For La5YO9 (Cm), the biaxial strain in the (010) plane is sought that brings the volume per atom to 16.1 Å³, within 0.1 Å³, using MACE-MPA-0 calculations in MACE. Calculations are available only at -3.6, -2.4, -1.2 and 0 %.

The search starts at −1.2 %, which gives 15.9 Å³. So far the result is too low. Because stretching a crystal usually gives it more volume, the search moves to 0 %. The result there is 16.1 Å³. This matches the target within the tolerance. The search ends here, after two runs.